# The lattice parameter c of In4AsP3 (I2_12_12_1) as a function of the share of In replaced by Al

This part of the report searches for the share of In replaced by Al that gives In4AsP3 (I2_12_12_1) a lattice parameter c of 22.233 Å, within 0.080 Å, based on calculations with PBE in the unnamed plane-wave code. Only the settings 0, 12.5, 62.5, 87.5 and 100 % were available for the runs.

The first run, at 62.5 %, gives 22.892 Å.

This is too high, and one run alone does not show which way to go, so a second run was made at 87.5 %, which gives 22.439 Å.

According to a straight line through the last two points, the target lies at about 99 %. The nearest setting that can be used is 100 %, which gives 22.234 Å.

This meets the target of 22.233 Å within the tolerance, which brought the search to an end.